**Setting the strain normal to the plane of ZrTaNb2N4 (P3m1) by biaxial strain in the (0001) plane**

Using VASP at the LDA level, we searched for the biaxial strain in the (0001) plane giving ZrTaNb2N4 (P3m1) a strain normal to the plane of -1.27 %, within 0.10 %. The settings open to us are limited to -2.4, -1.2, +1.2 and +2.4 %.

The run at -1.2 % comes out at 0.64 %. The value so far is too high. Since a crystal that is stretched in a plane usually gets thinner across it, the next run uses +2.4 %, which gives -1.32 %. That meets the tolerance, and the search finishes after two runs. Interpolated between the runs, +2.31 % would give -1.27 % exactly.